YMgScO4 (Aem2): finding the pressure that gives the wanted volume per atom

The question is at what pressure the volume per atom of YMgScO4 (Aem2) reaches 11.93 Å³, to within 0.06 Å³. It is answered by calculations with PBE in the unnamed code. Runs can only be done at 0, 3, 6 and 12 GPa. Nothing in between is available.

We begin at 0 GPa, which gives 12.30 Å³. 6 GPa was chosen next because pressure lowers the volume per atom and the last value was too high. It comes out at 11.58 Å³. The last two runs, joined by a straight line, point to roughly 3.1 GPa. Running at 3 GPa, the nearest available, gives 11.90 Å³. This meets the target of 11.93 Å³ to within the tolerance, and the search ends.